Which of 12 crystals of space group P-6m2 has a density of 7.33 g/cm³, within 0.40 g/cm³? The density is calculated with PET-OMat-S in UPET, one candidate at a time.

The following table gives the mean atomic mass, already known, for every candidate.

| candidate | mean atomic mass (u) |
|---|---|
| RbIn6Ag4 | 109.62 |
| VCo2MoAs4 | 70.56 |
| Cr2AsP | 52.47 |
| Y4BiSbS3 | 86.95 |
| LiNbNCl | 37.33 |
| CoRu2Mo | 89.26 |
| Cd2BiBr | 128.43 |
| Sc2CuSiN4 | 29.70 |
| KMoAsCl2 | 56.17 |
| NbW4MoC6 | 83.02 |
| Al6NiCu | 35.52 |
| NiIr11 | 181.09 |

The choice is guided by earlier results for crystals of space group P-6m2, in which the density is mostly higher where the mean atomic mass is higher.

The search is begun with Y4BiSbS3, for which 5.11 g/cm³ is obtained. Too low a value calls for a higher mean atomic mass, and RbIn6Ag4, with 109.62 u, is calculated next, yielding 7.19 g/cm³. The search is ended here, since this crystal is the one sought. It was found after two runs.